Crystals of three elements with a given density

Which of 10 crystals of three elements has a density of 5.05 g/cm³, within 0.30 g/cm³? The density is calculated for one candidate at a time with PBE in VASP 6.6.1.

Each candidate's mean atomic mass, known in advance, is given below.

\begin{tabular}{lr}
\hline
candidate & mean atomic mass (u) \\
\hline
NiCu6Pt (P4/mmm) & 79 \\
BaSrBi (Imm2) & 145 \\
Al2AgPd (Heusler) & 67 \\
HfPbO3 (R3m) & 87 \\
AgAu4Sn (P-6m2) & 169 \\
Zr2Ta3N5 (R-3m) & 80 \\
CuAgS (Cmcm) & 68 \\
CaHCl (P6\_3/mmc) & 26 \\
Na2CrO2 (Immm) & 26 \\
TiVO4 (Cm) & 27 \\
\hline
\end{tabular}

The choice is guided by earlier results for crystals of three elements, in which the density is mostly higher where the mean atomic mass is higher.

The first calculation, of NiCu6Pt, yields 10.69 g/cm³. To lower the result, CaHCl, with a lower mean atomic mass of 26 u, is calculated next: 2.43 g/cm³. The last two results, joined by a straight line, point to a mean atomic mass near 43 u. Among those left, TiVO4 at 27 u is closest, and it gives 3.79 g/cm³. Since the value is too low, Al2AgPd follows, with its higher mean atomic mass of 67 u. The result is 7.23 g/cm³. No untried candidate has a mean atomic mass between 27 u and 67 u, the interval in which the sought crystal is expected to lie according to the results so far and the rule guiding the search. The search therefore closed with TiVO4 as the closest case, at 3.79 g/cm³.